We want to know the biaxial strain in the (0001) plane for which the density of Ca3LiMgB3N6 (R-3m) comes to 2.650 g/cm³ within 0.006 g/cm³. Calculations with PBEsol, carried out in the unnamed plane-wave code, will tell us. Only 0, +1.2, +2.4 and +3.6 % are available as settings for the runs, and any answer must be chosen from among them.

A first run at 0 % gives a value of 2.694 g/cm³. Our current result is too high, and we know that stretching a crystal usually lowers its density. This tells us which side of the range to search, and the next run, with +2.4 %, gives 2.607 g/cm³. A linear estimate from the last two runs puts the target at roughly +1.2 %. The nearest setting available is +1.2 %, which gives 2.650 g/cm³. Since the value now falls within the tolerance, no further runs are needed, and the search finishes after three runs.